For Cd6TeSe3S2 (Pm), the strain along [001] under uniaxial stress giving a mean nearest-neighbour distance of 2.6113 Å, within 0.0006 Å, is located through r2SCAN calculations in VASP 6.6.1. Only the following settings are available for runs: -1.6, -0.8, 0, +0.8 and +1.6 %.

At +0.8 %, the result is 2.6142 Å.

Stretching a crystal usually moves its atoms apart. As the value is too high, 0 % is the next setting to try. It gives 2.6109 Å. With this result inside the tolerance, the search ends. It took two runs.